Which of 14 crystals that contain niobium has a formation energy of -0.74 eV/atom, to within 0.10 eV/atom? We calculate the formation energy for one candidate at a time, using PBEsol in CP2K 2026.2.

The table below lists, for each candidate, the mean nearest-neighbour distance obtained in earlier calculations.

```
candidate,structure,mean nearest-neighbour distance (Å)
TaNbC2,P4/mmm,2.214
Nb2AlC,P6_3/mmc,2.344
ScNbPb4,I422,3.014
HfNb3C4,Pmmn,2.236
LaNbPb2O6,P4/mmm,2.258
Nb2AsP3,Cm,2.510
Ba2TiNbO6,P4/mmm,2.182
Lu2TaNbO8,P2,1.962
Nb6AlSb,Pm-3,2.639
Ta3NbN4O4,Cm,1.933
ZrNbN2,P4/mmm,2.243
ZrNbN2,R-3m,2.234
Ta3NbAl4,I4/mmm,2.813
Ba3SrNb2O9,P-3m1,2.180
```

Earlier results for crystals that contain niobium show that those with a larger mean nearest-neighbour distance mostly have a higher formation energy, and we use this to guide the choice among the candidates.

First we calculate Ba3SrNb2O9 and obtain a formation energy of -2.98 eV/atom. Since the result is too low, we choose Ta3NbAl4, whose mean nearest-neighbour distance of 2.813 Å is larger. The calculation gives -0.23 eV/atom. From a linear estimate through the last two results, the target should lie at a mean nearest-neighbour distance near 2.696 Å. Of the candidates still open, Nb6AlSb at 2.639 Å is nearest. It gives -0.21 eV/atom. This time the rule of thumb fails: Nb6AlSb lies further from the target than before, so the mean nearest-neighbour distance cannot be all that counts. The search continues. We are above the target and therefore move to a smaller mean nearest-neighbour distance. For Nb2AsP3, at 2.510 Å, we find -0.74 eV/atom. With this result the search ends, since the crystal matches the target of -0.74 eV/atom.